Using VASP 6.6.1 with r2SCAN, we calculate the longitudinal speed of sound of 8 crystals of space group P-3m1 one at a time, until one reaches 3.431 km/s within 0.100 km/s.

The candidates and their known mean atomic masses are as follows.

| candidate | mean atomic mass (u) |
|---|---|
| La2O3 | 65 |
| SnPb2S3 | 105 |
| Hf2SeN2 | 93 |
| KTlBr2 | 101 |
| Hf2TeN2 | 103 |
| SrCd2Sb2 | 111 |
| KTlI2 | 124 |
| Hf2SN2 | 83 |

For crystals of space group P-3m1, earlier results mostly pair a higher mean atomic mass with a lower longitudinal speed of sound. Candidates are picked with this in mind.

The first candidate is La2O3, with a longitudinal speed of sound of 5.157 km/s.

Too high. Moving to a higher mean atomic mass, we try Hf2SeN2 (93 u) and get 5.305 km/s.

This run on Hf2SeN2 went the wrong way, showing that mean atomic mass is not the only factor. We continue the search. With the result too high, we turn to KTlI2, which has a higher mean atomic mass (124 u). Result: 2.170 km/s.

The linear estimate from the last two results is a mean atomic mass of about 112 u. SrCd2Sb2, with 111 u, is nearest among those left and gives 3.431 km/s.

The search is therefore over: this crystal meets 3.431 km/s.